## Finding a crystal with a set shear modulus among crystals that contain carbon

The question is which of 14 crystals that contain carbon has a shear modulus of 50.53 GPa, within 6.00 GPa. The shear modulus is calculated with PET-OMat-S in UPET 0.3.1, one candidate at a time. For each candidate, the formation energy was calculated earlier. The table below collects these values.

| candidate | formation energy (eV/atom) |
|---|---|
| Si14GeC (P-4m2) | 0.073 |
| Ta5AlC6 (P-3m1) | -0.480 |
| TiWC (Pna2_1) | -0.476 |
| Ge2Pb3C (I-4m2) | 0.752 |
| TiNbCN (I4_1md) | -1.070 |
| TiSi4C5 (R3m) | -0.185 |
| Zr3CN2 (I4/mmm) | -1.554 |
| Si2GeC (P-4m2) | 0.285 |
| Si4GeC5 (P3m1) | -0.124 |
| ZnSiCS (R3m) | -0.163 |
| TiTaNb2C4 (P2/m) | -0.673 |
| TiTa5C6 (P-3m1) | -0.699 |
| Ta3Nb3C2N4 (Pmm2) | -0.909 |
| ScInC3N6 (Cm) | -0.327 |

Guide for the search: earlier results for crystals that contain carbon. In these, the shear modulus is mostly lower where the formation energy is higher.

Run 1: Si4GeC5. Result: 174.67 GPa. The value lies above the target. So the next candidate should have a higher formation energy. Ge2Pb3C is chosen, at 0.752 eV/atom. Its result is 18.26 GPa. The last result is too low. A crystal with a lower formation energy is next. This is Si2GeC, with a formation energy of 0.285 eV/atom. It gives 51.84 GPa. Its value meets the target of 50.53 GPa within the tolerance. The search stops with this crystal.